Which of 8 crystals of space group Cmmm has a longitudinal speed of sound of 5.46 km/s, to within 0.20 km/s? We calculate the longitudinal speed of sound one candidate at a time with r2SCAN in the unnamed plane-wave code.

The mean nearest-neighbour distance of each candidate is known from previous calculations and is given in the table.

| candidate | mean nearest-neighbour distance (Å) |
|---|---|
| In3Pb | 3.29 |
| SnPb3Se4 | 3.05 |
| TaW | 2.77 |
| ZrTa | 2.94 |
| Mg7ZnSe8 | 2.71 |
| TiGeO4 | 1.91 |
| GeSnO4 | 1.92 |
| Ti3NbN4 | 2.12 |

Earlier work on crystals of space group Cmmm shows that their longitudinal speeds of sound mostly fall as their mean nearest-neighbour distances grow, so the mean nearest-neighbour distance of a candidate is a fair guide to its longitudinal speed of sound.

1. The search begins with Ti3NbN4. Its calculated longitudinal speed of sound is 9.50 km/s.
2. The result is above the target. Next is ZrTa, with a larger mean nearest-neighbour distance of 2.94 Å, which gives 4.00 km/s.
3. Linear estimation from the last two results points to a mean nearest-neighbour distance of about 2.72 Å. Next is Mg7ZnSe8, closest at 2.71 Å, giving 5.36 km/s.

This crystal is the one we were looking for.